# Finding the pressure that gives CdS (zinc blende) a chosen lattice parameter a

Let's find the pressure at which the lattice parameter a of CdS (zinc blende) hits 5.7736 Å, within 0.0100 Å. We use LAMMPS with Stillinger-Weber for each run. The settings we can run are 0, 2, 4 and 8 GPa, and those are the only ones available to us.

We begin at 4 GPa, which gives 5.7190 Å. Here the physics tells us where to go: pressure usually shortens the lattice parameters. Our value is too low, so we step to 0 GPa and get 5.8350 Å. From the last two runs, a linear estimate says about 2.1 GPa. We go to 2 GPa, as close as we can get, and the result is 5.7743 Å. That is within the tolerance, and the search stops after three runs.